Here's the question. We have 10 crystals of space group P3m1 that contain nitrogen. Which one has a density of 9.0 g/cm³, within 0.3 g/cm³? We calculate the density with PBEsol in VASP, one candidate at a time. The table lists the mean atomic mass for each candidate. We have those numbers already.

| candidate | mean atomic mass (u) |
|---|---|
| GaB3P2N2 | 24.0 |
| Al4In2As5N | 60.5 |
| Ga2In2AsN3 | 60.8 |
| Hf2TiCN2 | 74.1 |
| Al2B2SbN3 | 29.9 |
| Ga3BP2N2 | 38.7 |
| Y2GaBN4 | 39.3 |
| Al4GaB7N12 | 17.6 |
| GaB2PN2 | 25.1 |
| HfVCN | 63.9 |

In crystals of space group P3m1 that contain nitrogen, earlier results link the two. A higher mean atomic mass mostly means a higher density. We let that steer the choice.

The first run is HfVCN, and it gives 10.5 g/cm³. That's above the target. We go for a lower mean atomic mass: Al4In2As5N, with 60.5 u. Result: 4.5 g/cm³. A linear estimate from the last two results says: mean atomic mass near 63.0 u. The nearest candidate left is Ga2In2AsN3, with 60.8 u. Result: 6.3 g/cm³. Here is where the search stands after three runs. Going by the results and the rule that guided us, the crystal we want should have a mean atomic mass between 60.8 u and 63.9 u. No candidate left to try sits in that window. The closest result was for HfVCN, with 10.5 g/cm³.